GaS (R-3m): finding the biaxial strain in the (0001) plane that gives a chosen minimum direct gap

Which biaxial strain in the (0001) plane brings the minimum direct gap of GaS (R-3m) to 1.765 eV, within 0.060 eV? Calculations with PBE+D3(BJ), carried out in GPAW, settle this. The settings open to calculation are -2.4, -1.2, 0, +1.2 and +2.4 %.

The search starts at 0 %, where the value is 1.433 eV.

The value falls short of the target. To learn the direction, we try +1.2 %, which gives 1.142 eV.

A linear estimate from the last two runs puts the target near −1.4 %. We run at −1.2 %, the closest available setting, and obtain 1.728 eV.

The result falls within the tolerance around the target. The search is complete after three runs.